The share of La replaced by Sc at which the longitudinal speed of sound of LaP (rock salt) reaches 5.77 km/s, within 0.10 km/s, is determined from PBEsol calculations performed with VASP. The accessible settings were limited to 0, 25, 50, 75 and 100 %, and no intermediate values were considered.

An initial run at 75 % yields 6.38 km/s. This exceeds the target, and with only one run available the direction of change is unknown. A run at 25 % gives 5.39 km/s. A linear estimate from the last two runs places the target near 44 %, so the closest available setting, 50 %, is used next and yields 5.79 km/s. The tolerance is therefore satisfied, and the search was completed after three runs.